**Which of the crystals that contain arsenic had the volume per atom we wanted**

We had 10 crystals that contain arsenic and wanted one with a volume per atom of 12.248 Å³, give or take 0.400 Å³. Each candidate took its own PBE calculation in VASP, one after the other.

What we knew going in was the mean atomic mass of each candidate, shown below.

```
candidate       structure  mean atomic mass (u)
Li3ScMo2As2O14        P-1                    29
Al2Ga2AsP3           Pmm2                    45
Cs2TaAsP             Immm                   111
Ga2Sb3AsP4            R3m                    70
SrAu2As2           P4/nmm                   126
Al6SbAs2P3             C2                    44
BaHfBiAs              R3m                   150
Ga2SbAs              Ima2                    84
Na3As            P6_3/mmc                    36
Ba3Mg2Hf3As10        Amm2                    97
```

Among crystals that contain arsenic, earlier results showed a higher mean atomic mass mostly going with a larger volume per atom, and that guided which candidate we picked. The search began with Cs2TaAsP, at 38.225 Å³. Since the result was above the target, we moved to a lower mean atomic mass and took Li3ScMo2As2O14 (29 u), which gave 12.399 Å³. That matched the target of 12.248 Å³, and the search ended after two runs.